Question: at which biaxial strain in the (001) plane does the volume per atom of HfRh3 (Cu3Au type) reach 15.47 Å³, within 0.03 Å³? Calculations with MACE-MPA-0 in MACE 0.3.16 are used to answer it. Runs are available only at -3.6, -2.4, -1.2 and 0 %.

Starting at −1.2 % yields 15.30 Å³.

The value so far is too low. Since stretching a crystal usually gives it more volume, the next run moves to 0 %, which gives 15.47 Å³. This lies within tolerance of the target of 15.47 Å³, and the search ends after two runs.